At which biaxial strain in the (001) plane does the density of states near the Fermi level of HfTiVN3 (I4mm) come to 0.484 states/eV per atom, to within 0.005 states/eV per atom? Calculations with PBEsol in the unnamed plane-wave code are used to find out. Only the settings -1.2, 0, +1.2 and +2.4 % can be run.

The search starts at 0 %, with a result of 0.517 states/eV per atom.

The value is too high, and the direction of change is not yet known, so a second run is made at -1.2 %, giving 0.481 states/eV per atom.

This is within the tolerance, and the search ends.